Target transverse speed of sound search in crystals that contain mercury

This search goes through 8 crystals that contain mercury, calculating the transverse speed of sound of each in turn with PBEsol in VASP, until one reaches 1.22 km/s within 0.01 km/s.

Each candidate's mean nearest-neighbour distance, known from earlier calculations, is shown in the table.

```
candidate	mean nearest-neighbour distance (Å)
GaAgHg2Se3S (Cm)	2.438
Hg5Se2S3 (I-4m2)	2.586
CdHg4Se5 (Imm2)	2.652
KLiHgTe2 (I-4m2)	3.030
Hg3Te2S (P3m1)	2.684
Hg2TeS (P-4m2)	2.642
Be2HgS3 (P3m1)	2.146
Cd5HgSe6 (P31m)	2.638
```

For crystals that contain mercury, a larger mean nearest-neighbour distance has mostly gone with a lower transverse speed of sound in earlier results. The choice is guided by that.

First up: Cd5HgSe6, with a transverse speed of sound of 1.56 km/s.

That is too high, so a crystal with a larger mean nearest-neighbour distance is next: Hg3Te2S, whose mean nearest-neighbour distance is 2.684 Å. It gives 1.31 km/s.

Too high. Turning to a larger mean nearest-neighbour distance, the next candidate is KLiHgTe2 (3.030 Å), which gives 1.22 km/s.

This is the crystal that was looked for. It meets 1.22 km/s, and the search needed three runs.